Using GFN1-xTB in tblite, we determine the biaxial strain in the (0001) plane at which W3MoSe4S4 (P3m1) attains a minimum direct gap of 1.19 eV, to within 0.03 eV. We compute this quantity only at -3, -2, -1 and 0 %.

A first calculation at 0 % gives 0.99 eV. The search starts at one end of the range, where the value turns out too low. The remaining settings all lie on one side, and the run with -2 % returns 1.24 eV.

The runs at -2 % and 0 % enclose the target. A run at -1 %, in between, gives 1.11 eV. Neither -2 % nor -1 % yields a result within the tolerance, although the target of 1.19 eV lies between them. We report -2 % as the closest, with 1.24 eV, and a straight line through both results meets the target at about -1.6 %.